In this part I wanted to find out at which pressure the lattice parameter c of Ga2Se3 (R-3c) reaches 17.375 Å, within 0.008 Å. To answer this I ran calculations with PBEsol in GPAW. Only 0, 0.5, 1 and 2 GPa could be used as settings in my runs.

For a starting point I chose 0 GPa. This gave 17.537 Å. Because pressure usually shortens the lattice parameters, and my value was too high, I tried 0.5 GPa next and obtained 17.493 Å. A straight line through the last two runs reaches the target at about 1.84 GPa. The nearest setting I could use was 2 GPa, and it gave 17.370 Å. That is close enough to the target of 17.375 Å, and the search ended after three runs.